A crystal with the chosen formation energy among crystals of four elements

Among 12 crystals of four elements, which one reaches a formation energy of -2.475 eV/atom, to within 0.080 eV/atom? Candidates are calculated one by one with PBEsol in VASP. The following table shows the mean nearest-neighbour distance of the candidates, as obtained in earlier calculations.

```
candidate    structure  mean nearest-neighbour distance (Å)
TiCo2NiSi2      P2_1/c                                2.298
NbAlCN          P4/mmm                                2.149
Hf2NbWGe8         Pmmm                                2.758
ZrHfPb2O6         Amm2                                2.128
NbW2Mo2Si10       Fmmm                                2.608
La2VCrO6           R-3                                2.052
ScNbGe2O8          I-4                                1.830
KCuWCl6          F-43m                                2.553
Ca2Hf2SnCl5       Immm                                2.676
Li4SiGeS6           P1                                2.219
MgZnTeSe          Pmm2                                2.548
MgCd2CuO4          R3m                                2.016
```

For crystals of four elements, those whose mean nearest-neighbour distance is larger have mostly had a formation energy that is higher as well, according to earlier results. That guides which candidate comes next.

First candidate: Hf2NbWGe8, with a formation energy of -0.291 eV/atom.

The result is above the target. I turn to a crystal with a smaller mean nearest-neighbour distance, MgCd2CuO4 (2.016 Å), which gives -1.224 eV/atom.

Above target. The next choice is ScNbGe2O8, with a smaller mean nearest-neighbour distance of 1.830 Å, giving -2.450 eV/atom.

This is the crystal that was looked for, so the search ends here.